I am looking for a crystal among 9 crystals of space group Pmc2_1 that contain oxygen whose band gap is 2.51 eV, within 0.07 eV. Each candidate is calculated in turn with PBE in CP2K.

Earlier calculations provide the formation energy for all candidates, listed here.

| candidate | formation energy (eV/atom) |
|---|---|
| TaGaO4 | -2.366 |
| GaPO4 | -1.620 |
| YNbO4 | -3.006 |
| NbGaO4 | -2.192 |
| ZnCdSnO4 | -1.283 |
| TaNbO5 | -2.716 |
| TiSiO4 | -2.845 |
| VGaO4 | -1.937 |
| ScNbO4 | -3.017 |

Among crystals of space group Pmc2_1 that contain oxygen, the formation energy and the band gap have mostly moved in opposite directions in earlier results: where the formation energy is higher, the band gap is usually smaller. The search uses this as a guide. Starting with TaGaO4, the band gap is 2.91 eV. Since the value is too high, a higher formation energy is needed. VGaO4 has -1.937 eV/atom and gives 1.34 eV. A linear estimate from the last two results gives a formation energy of about -2.257 eV/atom. The closest remaining candidate is NbGaO4 (-2.192 eV/atom). Its result is 2.53 eV. With this, the crystal that meets the target of 2.51 eV is found, and the search ends.